## Locating a crystal of required minimum direct gap among crystals that contain aluminium

Problem: from 11 crystals that contain aluminium, find a crystal with a minimum direct gap of 3.4 eV (tolerance 0.2 eV). The minimum direct gap is computed with optB88-vdW in SIESTA 5.4.2 for one candidate at a time. The structures used here come from an earlier relaxation with PBE.

Known mean atomic masses of the candidates:

| candidate | structure | mean atomic mass (u) |
|---|---|---|
| Nb3Al3N8 | R-3m | 34 |
| Al2SiO5 | Cmcm | 20 |
| Y4AlN5 | R-3m | 45 |
| Al4C3 | R-3m | 21 |
| ScAlGa2N4 | R3m | 33 |
| AlIn4N5 | R-3m | 56 |
| CaLaAlO4 | I4mm | 39 |
| La2YAlO6 | P4/mmm | 49 |
| ScAlIn2N4 | P4mm | 45 |
| Al2SiO5 | C2/c | 20 |
| LaNbAl2O7 | Cmcm | 36 |

For crystals that contain aluminium, earlier results suggest that a higher mean atomic mass usually comes with a smaller minimum direct gap, so the choice follows that trend.

First, AlIn4N5 is calculated, with a minimum direct gap of 0.4 eV.

The result is below the target. The next candidate should have a lower mean atomic mass, and LaNbAl2O7 (mean atomic mass 36 u) gives 3.3 eV.

With a result this close to 3.4 eV, this crystal is the one looked for, and the search is complete.